Setting the pressure to reach a chosen lattice parameter c in AlGa3In2P6 (Cm)

We want to find the pressure at which the lattice parameter c of AlGa3In2P6 (Cm) reaches 6.71 Å, within 0.01 Å. We answer this with calculations using LDA in CP2K. The runs are limited to 0, 3, 6 and 9 GPa.

At 6 GPa, the first run gives 6.80 Å.

The value so far is too high. We know that pressure usually shortens the lattice parameters. So the next run used 9 GPa. It gave 6.71 Å.

That is close enough to the target of 6.71 Å. The search stops here.